We look for a crystal among 14 point defects in crystals that contain scandium whose substitution energy is 6.7 eV, to within 0.3 eV. Each candidate is calculated in turn with PET-OMat-S+D3(BJ), using UPET.

The following table lists the change in volume per atom of each candidate, taken from earlier calculations.

| candidate | crystal structure | defect | change in volume (%) |
|---|---|---|---|
| Sc3AlN4 | R-3m | Ge-doped, cell of 32 atoms | 0.30 |
| Sc2InN3 | Immm | Al-doped, cell of 30 atoms | −1.57 |
| ScInSi2O7 | C2 | Pb-doped, cell of 44 atoms | 1.62 |
| ScZnInO4 | R3m | Ga-doped, cell of 28 atoms | 0.39 |
| ScZnAlO4 | R3m | Ag-doped, cell of 28 atoms | 2.09 |
| LaY2Sc3O9 | Cm | Ca-doped, cell of 30 atoms | 0.57 |
| ScAlSe3 | P3m1 | Pb-doped, cell of 35 atoms | 3.17 |
| YScInN3 | P3m1 | Hg-doped, cell of 24 atoms | 1.05 |
| Sc2Si2O7 | C2/m | Sb-doped, cell of 33 atoms | 2.73 |
| Sc2S3 | Fddd | Br-doped, cell of 40 atoms | 0.28 |
| YSc3InN5 | I4mm | Ge-doped, cell of 50 atoms | 3.06 |
| ScAlIn2N4 | P-42m | Hg-doped, cell of 32 atoms | 3.33 |
| ScAlGa2N4 | P-42m | Ge-doped, cell of 32 atoms | −1.85 |
| ScAlN2 | Cm | Ti-doped, cell of 24 atoms | −1.26 |

For point defects in crystals that contain scandium, previous results indicate that the substitution energy is mostly higher where the change in volume per atom is larger. This trend is used to choose candidates. We start with Ge-doped YSc3InN5, which gives 7.3 eV. The result lies above the target. We therefore move to a smaller change in volume per atom and calculate Sb-doped Sc2Si2O7 (2.73 %), which yields 6.7 eV. The search is complete after two runs, with this crystal as the result.